Screening films that contain aluminium for a given electron affinity

We search 11 films that contain aluminium for an electron affinity of 3.3 eV, within 0.1 eV. Each candidate is calculated in turn with PBE0@PBE in GPAW. The crystal structures had been relaxed with r2SCAN before these calculations. The band gap of each candidate is known from earlier calculations. The values are listed below.

```
candidate         crystal structure                     film  band gap (eV)
Al2O3(11-20)                    R3m                   10.6 Å            5.9
Al2GaInN4(010)                   Cm                    8.1 Å            3.4
Al2Se3(010)                      Cc                   13.4 Å            3.6
Al3SbAs2(110)                     –  12 Å, Sb at the surface            1.7
Li5AlO4(010)                   Pmmn                    6.4 Å            5.3
AlGaIn2P4(010)                   Cm                    4.0 Å            3.4
Al2InBP4(11-20)                P3m1                    9.4 Å            2.4
Al2GaSb2As(010)                Imm2                   19.1 Å            1.8
Al2SbP(11-20)                   R3m                    8.3 Å            2.2
Al4SbAs2P(11-20)               P3m1                    6.1 Å            2.0
Al4As3P(010)                     Cm                    6.0 Å            2.5
```

Earlier work on films that contain aluminium shows a trend. A larger band gap mostly comes with a smaller electron affinity. The next candidate is chosen with this in mind. Al4SbAs2P(11-20) is calculated first. It gives 3.9 eV. The result is too high. We turn to a larger band gap and choose Al2GaInN4(010) (3.4 eV). It yields 3.3 eV. This is the crystal that was looked for. The search took two runs.